Which of the films with (001) faces that contain oxygen has the wanted electron affinity

Problem: which of 13 films with (001) faces that contain oxygen has an electron affinity of 5.20 eV, within 0.10 eV? The electron affinity is calculated with LDA in GPAW, one candidate at a time. All structures come from an earlier relaxation with PBEsol, a different method. Known band gaps of the candidates, from earlier calculations, are listed below.

| candidate | crystal structure | film | band gap (eV) |
|---|---|---|---|
| HfSO(001) | P2_13 | 11.3 Å | 1.94 |
| LiAlO2(001) | P4_12_12 | 6.3 Å | 3.82 |
| Zr3Hf2O10(001) | – | 8 Å, Hf at the surface | 3.09 |
| SiO2(001) | P4_32_12 | 5.3 Å | 3.38 |
| MgZnO2(001) | – | 12 Å, Zn at the surface | 1.18 |
| ZrO2(001) | P2_1/c | 10.4 Å | 3.30 |
| GeSnO4(001) | P2_1/c | 7.6 Å | 0.84 |
| GeO2(001) | rutile | 5.8 Å | 2.26 |
| Ga2O3(001) | C2/m | 11.3 Å | 1.12 |
| SnO2(001) | P4_2/mnm | 8.0 Å | 0.50 |
| SiGeO4(001) | P2_1 | 14.1 Å | 2.89 |
| Zr3Se2O4(001) | – | 8 Å, Se at the surface | 0.72 |
| TaAlO4(001) | C2/m | 12.3 Å | 3.60 |

Among films with (001) faces that contain oxygen, a larger band gap has mostly gone with a smaller electron affinity in earlier results, so the search uses this as a guide.

The first candidate is GeO2(001), with an electron affinity of 6.17 eV. To bring the value down, Zr3Hf2O10(001) is taken next, since its band gap is larger (3.09 eV). The result is 2.58 eV. That is too low, so a crystal with a smaller band gap comes next: SiGeO4(001), with a band gap of 2.89 eV. It gives 5.18 eV. The search therefore ends here, after three runs, with the crystal that reaches 5.20 eV.